The aim was to identify the pressure at which Os (hcp) has a volume per atom of 13.884 Å³, within 0.010 Å³. To this end, PBE calculations were carried out with CP2K 2026.2. The search is limited to the values 0, 2.5, 5 and 7.5 GPa, at which calculations can be performed.

A value of 14.128 Å³ resulted from the initial run at 0 GPa.

The value obtained so far was too high. Since pressure lowers the volume per atom, the search moved to 5 GPa, which gave 13.964 Å³.

From a straight line through the two most recent points, the target is expected at about 7.4 GPa. The run at 7.5 GPa, the nearest available setting, yielded 13.885 Å³.

The target of 13.884 Å³ is thus met within the tolerance, and the search was concluded after three runs.

A complete list of the runs, given in the order of execution, is provided in the table below.

| pressure (GPa) | volume per atom (Å³) |
|---|---|
| 0 | 14.128 |
| 5 | 13.964 |
| 7.5 | 13.885 |